Finding a target Young's modulus among crystals that contain arsenic

Among 10 crystals that contain arsenic, one with a Young's modulus of 69.1 GPa, within 1.0 GPa, is sought. Calculations use SevenNet-l3i5 in SevenNet, for one candidate at a time.

The formation energy of each candidate is known from earlier calculations. The values are listed below.

| candidate | structure | formation energy (eV/atom) |
|---|---|---|
| Ga3SbAs2 | P3m1 | -0.2566 |
| Al3Ga3As2P4 | Pmm2 | -0.4971 |
| NaTaAs2 | R-3m | -0.4515 |
| Al4SbAs2P | P3m1 | -0.4170 |
| Li6AsPO8 | P23 | -2.0476 |
| Pb2SbAs3O12 | P312 | -1.2989 |
| In5As2P3 | R3m | -0.2277 |
| GaInAsN | I2_12_12_1 | -0.0500 |
| Al8AsP7 | P3m1 | -0.6197 |
| Li2NbAsO6 | R3 | -1.9642 |

The choice follows a trend seen in earlier results for crystals that contain arsenic. Those with a higher formation energy mostly have a lower Young's modulus.

The first candidate is Li6AsPO8. Its Young's modulus comes out at 92.2 GPa.

Since the result is too high, Pb2SbAs3O12 comes next. Its formation energy of -1.2989 eV/atom is higher. The calculation gives 123.7 GPa.

This result goes the wrong way. By the rule of thumb, Pb2SbAs3O12 should have come closer. Clearly the formation energy is not the only factor. The search continues. Since the result is too high, GaInAsN comes next. Its formation energy of -0.0500 eV/atom is higher. The calculation gives 69.1 GPa.

This crystal meets the target of 69.1 GPa. No more candidates need testing.